### Screening of crystals of two elements by density

Sought: a crystal among 10 crystals of two elements whose density is 2.36 g/cm³, within 0.40 g/cm³. The density is obtained with r2SCAN-L in VASP, for one candidate at a time. The candidates are listed below together with their known mean atomic mass.

```json
[
  {"candidate": "FeCu", "structure": "P4/mmm", "mean atomic mass (u)": 60},
  {"candidate": "Ti3Ga", "structure": "Cu3Au type", "mean atomic mass (u)": 53},
  {"candidate": "FeNi", "structure": "P4/mmm", "mean atomic mass (u)": 57},
  {"candidate": "Al5Mo", "structure": "R32", "mean atomic mass (u)": 38},
  {"candidate": "Ga3Cu2", "structure": "P-3m1", "mean atomic mass (u)": 67},
  {"candidate": "TiPt", "structure": "CsCl type", "mean atomic mass (u)": 121},
  {"candidate": "VSi2", "structure": "Cmcm", "mean atomic mass (u)": 36},
  {"candidate": "Ta3Pd", "structure": "Pm-3n", "mean atomic mass (u)": 162},
  {"candidate": "PtRu", "structure": "CsCl type", "mean atomic mass (u)": 148},
  {"candidate": "AlP", "structure": "P4_2/mnm", "mean atomic mass (u)": 29}
]
```

For crystals of two elements, earlier results indicate that the mean atomic mass and the density mostly rise together. Candidates were therefore chosen on this basis.

For the first candidate, TiPt, a value of 12.62 g/cm³ is found.

The last value lies above the target. Moving to a lower mean atomic mass, AlP (29 u) is calculated, and 2.27 g/cm³ is obtained.

The target 2.36 g/cm³ is thereby met, so this crystal was taken as the one looked for.